We look for the biaxial strain in its plane that brings the mean nearest-neighbour distance of C (single layer) to 1.46 Å within 0.01 Å, using CHGNet 0.3.0 in the chgnet package. The set of possible settings consists of -2.4, -1.2, 0, +1.2 and +2.4 % and nothing in between.

The search begins at 0 %, which gives 1.43 Å. We know that stretching a crystal usually moves its atoms apart. With the current value too low, this points to +1.2 %, which yields 1.44 Å. A straight line through the last two runs reaches the target at about +3.6 %. The nearest available setting, +2.4 %, gives 1.46 Å. We accept this result, since it falls within the tolerance around the target 1.46 Å. The search ends after three runs.